## What pressure gives K3NaCr2O8 (P-3m1) the lattice parameter a we want?

The aim is to find the pressure that gives K3NaCr2O8 (P-3m1) a lattice parameter a of 5.61 Å, within 0.01 Å. This is worked out with a series of calculations using r2SCAN in VASP. Results can be obtained for 0, 1.5, 3, 4.5 and 6 GPa and nothing in between.

To begin with, a run at 0 GPa gives 5.82 Å.

With the current value too high, we can use a simple physical fact. Pressure usually shortens the lattice parameters. Following this, the search moves to 1.5 GPa and obtains 5.74 Å.

On a straight line through the last two points, the target sits at about 3.9 GPa. The closest setting available is 4.5 GPa, with a result of 5.61 Å.

This meets the target of 5.61 Å within the tolerance, so no further runs are needed. In all, the search took three runs.